For 11 crystals that contain gallium, WC calculations in GPAW determine the minimum direct gap one crystal at a time until one matches 1.649 eV within 0.100 eV. We take the crystal structures from relaxations carried out with HSE06.

The mean atomic mass is available in advance for every candidate and appears in the table below.

```
candidate         mean atomic mass (u)
GaCuO2 (R-3m)                     41.3
AlGa3Ag4S8 (C2)                   57.8
ZnGaAsS (R3m)                     60.5
Ga2Ag2TeSe3 (C2)                  90.0
GaBiTeO6 (P312)                   55.8
NbGaO4 (P2/c)                     37.8
GaAlAs2 (I-42d)                   61.6
Ga2Se3 (Cc)                       75.3
GaSiO3 (P-31m)                    29.2
GaInP2 (P3m1)                     61.6
AlGa3Ag4Te8 (C2)                 105.5
```

Earlier results for crystals that contain gallium show that those with a higher mean atomic mass mostly have a smaller minimum direct gap. This guides the choice among the candidates. First, we calculate GaAlAs2 and obtain 1.131 eV. That is too low, so the next candidate has a lower mean atomic mass: AlGa3Ag4S8, at 57.8 u. It gives 1.148 eV. Too low, so we choose GaCuO2, whose mean atomic mass is lower at 41.3 u. Its result is 1.657 eV. That matches the target of 1.649 eV within the tolerance, and the search ends after three runs.